This search looks for the share of Ca replaced by Sr at which the mean nearest-neighbour distance of CaMg2 (P6_3/mmc) comes to 3.2879 Å, within 0.0060 Å, using PET-MAD-S 1.6 in UPET 0.3.1. We can run calculations only at 0, 25, 50, 75 and 100 %.

We start at 100 % and obtain 3.4074 Å. An extreme setting gives the first value, and that value is too high. The search therefore continues on the one remaining side with 50 %, which returns 3.3489 Å. Continuing in the same direction, we run at 25 %, which returns 3.3114 Å. A straight line through the two latest results meets the target near 9 %, so the next run uses 0 % and returns 3.2908 Å. That is within the tolerance, which ends the search after four runs.